Screening crystals that contain aluminium by bulk modulus

Target: a bulk modulus of 75.61 GPa, within 4.00 GPa. Candidates: 8 crystals that contain aluminium. Method: HSE06 in the unnamed code, one calculation per candidate. Earlier calculations already give the mean nearest-neighbour distance of each candidate:

```
candidate     structure  mean nearest-neighbour distance (Å)
Al2Ru              Pnma                               2.5430
Zr3Al3Cu2Pt       P-62m                               2.6143
Al2CoNi         Heusler                               2.4914
AlCu2            I4/mmm                               2.5485
Ta2Al3Ni       P6_3/mmc                               2.5744
Zn3Al        Cu3Au type                               2.8083
Al5Cu              Pmmm                               2.6923
AlGa2Co2          P-3m1                               2.3955
```

For crystals that contain aluminium, earlier data suggest the mean nearest-neighbour distance and the bulk modulus mostly move in opposite directions: a larger mean nearest-neighbour distance usually means a lower bulk modulus. This steers the search.

First up is Al5Cu, which gives 90.02 GPa.

Above target. Next is Zn3Al, chosen for its larger mean nearest-neighbour distance (2.8083 Å), and it gives 73.39 GPa.

This crystal meets the target, so the search is done.